My question here is which of 10 crystals of space group P1 reaches a band gap of 3.00 eV, with a tolerance of 0.10 eV. I answered it by calculating candidates one after another with PBE in CP2K 2026.2.

The following table summarises the formation energy of each candidate, taken from calculations carried out earlier.

| candidate | formation energy (eV/atom) |
|---|---|
| Sn4S3O5 | -0.78 |
| Al3Ga2InSb6 | -0.16 |
| Al2GaIn3P6 | -0.38 |
| Bi6Sb2AsPCl2O8 | -0.86 |
| Li2In2SiGe3O12 | -1.83 |
| Sc2GaInN4 | -0.89 |
| ZrTiSi2O8 | -2.98 |
| ScAl5WO12 | -2.83 |
| AlGa2In3Sb6 | -0.14 |
| YGa9In2N12 | -0.38 |

To choose among the candidates, I rely on a trend seen in earlier results for crystals of space group P1: where the formation energy is higher, the band gap is mostly smaller.

For Bi6Sb2AsPCl2O8, the first candidate, I obtain 0.82 eV.

Too low. The next choice is therefore ScAl5WO12, with a lower formation energy of -2.83 eV/atom. Its result is 3.00 eV.

That matches the target of 3.00 eV, and the search among the crystals is complete.